Using PET-OMat-S in UPET, we search for the biaxial strain in the (100) plane at which the in-plane stress of In2B2AsP3 (Pmm2) equals -1.914 GPa to within 0.200 GPa. We should keep in mind that runs are possible only at -1.5, -0.75, +0.75 and +1.5 %.

We begin at +1.5 %, where the calculation yields 1.463 GPa. So far the result is too high. Physics tells us that more stretching needs more tensile stress, and following that hint we move to -0.75 %, where the value comes out at -0.788 GPa. A linear estimate from the last two runs places the target near -1.88 %. The nearest setting we can use is -1.5 %, and there the calculation gives -1.881 GPa. Since this is within the tolerance of the target, the search ends at this point.